The aim is to find the biaxial strain in its plane at which GeBi2Te4 (single layer) has a minimum direct gap of 0.645 eV, to within 0.008 eV. Calculations were performed with PBE using VASP. Calculations are available only at the following settings: -0.5, 0, +0.5 and +1 %.

Starting at 0 %, the value obtained is 0.671 eV. As the result exceeds the target and its dependence is not yet known, a further run is made at −0.5 %. It gives 0.702 eV.

From the last two points, a linear estimate puts the target at roughly +0.42 %. The nearest setting is +0.5 %, where the result is 0.641 eV. This value lies within the tolerance of the target, and the search stops after three runs.